The task is to find, among 10 crystals of four elements, a crystal with a shear modulus of 59.3 GPa, to within 4.0 GPa. Each candidate is calculated separately with PET-OMAD-S in UPET. The mean nearest-neighbour distance of each candidate has been calculated before. These results are collected below.

```
candidate            mean nearest-neighbour distance (Å)
BaSrFe4P4 (Cmmm)                                  2.3883
Sc2AlIn2N5 (R3m)                                  2.2121
AlGaInAs3 (Fdd2)                                  2.4812
Cs2InAgI6 (P4/mmm)                                3.1204
Zr3Hf2NbN6 (P3m1)                                 2.2336
Al2Ga2SbAs3 (P-4m2)                               2.4913
TiTaSiC3 (C222)                                   1.9621
K2TaNbO6 (Fm-3m)                                  2.1578
HfAg2MoO6 (R-3)                                   2.0183
K3NaIn4Te8 (P422)                                 3.0124
```

We can make use of earlier results for crystals of four elements. In those, the mean nearest-neighbour distance and the shear modulus mostly move in opposite directions, so a larger mean nearest-neighbour distance points to a lower shear modulus.

Our first calculation is for K2TaNbO6. The shear modulus is 115.4 GPa.

We are above the target, so the next crystal should have a larger mean nearest-neighbour distance. Al2Ga2SbAs3 fits, with 2.4913 Å, and gives 33.3 GPa.

Drawing a straight line through the last two results, we expect the target near a mean nearest-neighbour distance of 2.3857 Å. The closest remaining candidate is BaSrFe4P4 at 2.3883 Å, and it gives 58.0 GPa.

This is within the tolerance of the target, so this crystal is the one we were looking for.